Finding the pressure at which IrMoSiGe (Pmm2) attains a chosen density

At what pressure does IrMoSiGe (Pmm2) reach a density of 11.722 g/cm³, within 0.030 g/cm³? I addressed this with a series of r2SCAN calculations in VASP 6.6.1. Calculations can be carried out only at the following settings: 0, 3, 6 and 9 GPa.

The first run, at 0 GPa, gave 11.526 g/cm³. The value obtained so far was too low. Since pressure raises the density, I chose 3 GPa as the next setting, which gave 11.669 g/cm³. The last step moved in the right direction but not far enough, so I went on to 9 GPa, which gave 11.940 g/cm³. Since the results at 3 GPa and 9 GPa bracket the target, I chose 6 GPa, which lies between them. It gave 11.807 g/cm³. No available setting reached the target. The neighbouring settings 3 GPa and 6 GPa gave results on either side of 11.722 g/cm³, but neither fell within the tolerance. The closer of the two was 3 GPa, with 11.669 g/cm³, and a linear interpolation between them places the target at about 4.2 GPa.

Below, each of the runs described above appears in the order in which I performed it.

```
pressure (GPa)	density (g/cm³)
0	11.526
3	11.669
9	11.940
6	11.807
```